## The strain along [0001] under uniaxial stress at which Ru (hcp) reaches a target transverse strain

To find the strain along [0001] under uniaxial stress giving Ru (hcp) a transverse strain of −0.21 % (tolerance 0.05 %), a series of PBE calculations was carried out in CP2K. Results can only be obtained for -2, -1, +1 and +2 %.

The search begins at −2 %, which gives 0.51 %. At this stage the result is too high. It is known that a crystal that is stretched in one direction usually shrinks across it, so the search moved to −1 %, which gave 0.25 %. The last two runs, joined by a straight line, reach the target at approximately +0.8 %. The next run is therefore at +1 %, which gives −0.22 %. This meets the target within the tolerance, so the search is complete after three runs.